### Finding the biaxial strain in the (001) plane that gives TaNbP2 (Pc) a chosen strain normal to the plane

My aim was to find the biaxial strain in the (001) plane for which the strain normal to the plane of TaNbP2 (Pc) comes to 1.68 % with an accuracy of 0.30 %. I did this with SevenNet-l3i5 in SevenNet. My calculations are limited to the settings -3, -1.5, +1.5 and +3 %.

I began with a run at +1.5 %, which gave -1.57 %.

Because a crystal that is stretched in a plane usually gets thinner across it, and my value was too low, I tried -3 % next and obtained 3.38 %.

A straight line through the last two runs reaches the target at about -1.5 %. The nearest setting I could use was -1.5 %, and it gave 1.64 %.

The run at -1.5 % gave 1.64 %, which is close enough to 1.68 %. In total I needed three runs.